At which pressure does the change in volume per atom of TaNb4N5 (R-3m) reach −1.76 %, within 0.07 %? We answer this with r2SCAN calculations in VASP 6.6.1. Keep in mind that runs are possible only at 1.5, 3, 4.5 and 6 GPa.

The starting run at 3 GPa comes out at −0.91 %.

That is too high, and from a single run we cannot tell which way to go. A second run at 6 GPa gives −1.76 %. This matches the target of −1.76 % within the tolerance, so the search stops after two runs.